## ZnCoSO (P3m1): finding the biaxial strain in the (0001) plane for a given strain normal to the plane

Which biaxial strain in the (0001) plane gives ZnCoSO (P3m1) a strain normal to the plane of 0.97 %, within 0.20 %? Runs with PBEsol in VASP 6.6.1 settle this. Calculations can only be run at the following settings: -2.4, -1.2, +1.2 and +2.4 %.

Starting at +2.4 %, the calculation gives -1.76 %.

So far the result is too low, and a crystal that is stretched in a plane usually gets thinner across it. This points to +1.2 %, where we obtain -0.89 %.

Linearly, the target would lie at about -1.4 %. The closest setting available is -1.2 %. It gives 0.88 %.

That lies within the tolerance, and the search is complete after three runs.

The table below lists every run described above, in the order in which it was carried out.

\begin{tabular}{lr}
\hline
strain (\%) & normal strain (\%) \\
\hline
2.4 & -1.76 \\
1.2 & -0.89 \\
-1.2 & 0.88 \\
\hline
\end{tabular}